Using SevenNet-l3i5+D3(BJ) in SevenNet, we calculate the bulk modulus of 14 crystals of four elements one after the other until one of them comes within 5.0 GPa of 90.7 GPa.

For each candidate, the formation energy from earlier calculations is listed here.

| candidate | structure | formation energy (eV/atom) |
|---|---|---|
| Zn2AlIn3O8 | R-3m | -1.8054 |
| CdHgTeSe | R3m | -0.2739 |
| Al2GaInO6 | R3 | -2.3982 |
| YTaBr3Cl5 | P1 | -1.6695 |
| ZnAlTlO4 | R3m | -1.7291 |
| BaSrTe2O6 | Pm | -2.0211 |
| LaAlCu2O4 | C2/m | -2.0279 |
| GdYSc2O6 | Pmn2_1 | -3.6235 |
| Al4GaAsP4 | I-4 | -0.5291 |
| Al4SbAs2P | Amm2 | -0.3380 |
| Ba5Ta2Nb2O15 | P-3m1 | -3.0097 |
| Al3In5As4P4 | Cm | -0.2903 |
| YBe2N2Cl | P-6m2 | -1.0924 |
| Zn4SiSnO8 | I-4 | -1.7200 |

In crystals of four elements, as earlier results show, the bulk modulus mostly decreases as the formation energy becomes higher. This served as our guide in the search. Our first candidate, Ba5Ta2Nb2O15, gives a bulk modulus of 117.7 GPa. Since the value is too high, the next choice is Al2GaInO6, with a higher formation energy of -2.3982 eV/atom. Its result is 200.0 GPa. Against expectation, Al2GaInO6 took us further from the target. The formation energy is clearly not the only factor, so we keep searching. To bring the value down, we take Al4SbAs2P, which has a higher formation energy (-0.3380 eV/atom). This gives 64.3 GPa. A linear estimate from the last two results gives a formation energy of about -0.7388 eV/atom. The closest remaining candidate is Al4GaAsP4, at -0.5291 eV/atom. It gives 90.4 GPa. This crystal therefore meets the requirement, which completes the search after four runs.